## Screening crystals that contain germanium for a target minimum direct gap

The aim is to find, among 16 crystals that contain germanium, a crystal whose minimum direct gap is 1.146 eV to within 0.080 eV. Candidates are calculated one after another using PBEsol in Quantum ESPRESSO. Prior to these calculations, all structures were relaxed using rev-vdW-DF2. The mean atomic mass of each candidate is already known and is listed below.

```
candidate    structure  mean atomic mass (u)
Sc2Ge2S5         P-3m1                  43.9
ScGe2SbTe5        P3m1                 105.6
GeSnO2            Pma2                  55.8
GeBi2Te4          R-3m                 143.0
WSiGe2O8            P3                  40.4
Ti2GePbO6         P4mm                  47.2
GeSe               R3m                  75.8
GaGe2SbS5         P3m1                  55.2
ScGe2SbSe5        P3m1                  78.5
GeS               Pnma                  52.3
GeSn7O8             Cm                  64.5
GeSb2Te2Se2        R3m                 104.2
Sc2Ge2O5         P-3m1                  35.0
Sc2Ge2Se5        P-3m1                  70.0
GeSnO2          P4/nmm                  55.8
GeSn3O4             Cm                  61.6
```

For crystals that contain germanium, previous results indicate that the minimum direct gap is mostly smaller where the mean atomic mass is higher. The choice of candidates is guided accordingly. For the first candidate, Sc2Ge2Se5, the minimum direct gap comes out as 0.711 eV. Since the value falls short of the target, the next candidate has a lower mean atomic mass. This is GaGe2SbS5 (55.2 u), which yields 0.496 eV. GaGe2SbS5 does not follow the expected trend: its result lies further from the target. This shows that mean atomic mass is not all that counts. The search continues. Being too low, the last result points to a lower mean atomic mass. WSiGe2O8, with 40.4 u, is calculated next and gives 3.122 eV. A straight line through the last two results puts the target at a mean atomic mass of about 51.5 u. Of the remaining candidates, GeS comes closest (52.3 u), and it gives 1.103 eV. With this result inside the tolerance, the crystal is identified and the search stops.